**Finding the biaxial strain in the (0001) plane that gives Co5Cu (P-3m1) a chosen volume per atom**

In this search, the setting that changes is the biaxial strain in the (0001) plane, and the goal is a volume per atom of 11.172 Å³ for Co5Cu (P-3m1), within 0.030 Å³. All runs use PBE in VASP. It helps to keep in mind that the calculations cover just -1.6, -0.8, 0, +0.8 and +1.6 %, and nothing beyond these settings.

We begin at 0 %, which gives 11.057 Å³.

It is known that stretching a crystal usually gives it more volume. Because the result obtained so far is too low, the next run uses +0.8 %, and it yields 11.184 Å³.

That result lies within the tolerance, and the search ends here, after two runs.